Here we have 14 crystals that contain lanthanum, and we want the one whose effective electron mass is 0.25 mₑ, give or take 0.06 mₑ. The effective electron mass of each candidate gets calculated with PBEsol in VASP, one after the other.

The table below lists the band gap of each candidate, known from earlier calculations.

```
candidate   structure  band gap (eV)
LaIn2N3         P-3m1            0.3
LaY2Sc3O9          Cm            3.3
LaZrNO2          Pmma            1.3
La4Zr3O12         R-3            3.9
La2MnCdO6         R-3            1.8
LaMg2Te3F       P-6m2            1.4
La8SeS7O4          Pm            1.9
LaYCl6            P-6            4.0
La5YO9             Cm            3.8
La2MgSiO6         R-3            4.0
La2Sc2N3F3         Pm            1.4
LaAlAu2O4        C2/m            1.2
LaAl2BiO6       I-42m            2.5
LaYSc2O6         P3m1            3.3
```

So for crystals that contain lanthanum, earlier results say the band gap and the effective electron mass mostly rise together. A larger band gap tends to mean a larger effective electron mass, and we pick on that basis.

Starting with LaYCl6, we get an effective electron mass of 2.42 mₑ. That is too high, so a crystal with a smaller band gap comes next: LaIn2N3, with a band gap of 0.3 eV. It gives 0.13 mₑ. The result lies below the target. The next candidate therefore has a larger band gap, namely LaAlAu2O4 at 1.2 eV, and gives 0.31 mₑ. So the search is over, since this crystal is the one being looked for.